# Finding the right strain along [001] under uniaxial stress for a chosen transverse strain in K2O (antifluorite)

At which strain along [001] under uniaxial stress does the transverse strain of K2O (antifluorite) reach -0.25 %, within 0.03 %? Calculations with PBEsol in VASP 6.6.1 can answer this. Runs were possible at a fixed set of settings only. These were -1.6, -0.8, +0.8 and +1.6 %.

A first calculation at +0.8 % gives -0.13 %. It is known that a crystal that is stretched in one direction usually shrinks across it. With the value too high, the search turns to +1.6 %. The result there is -0.25 %. The value is within the tolerance. No further runs are needed.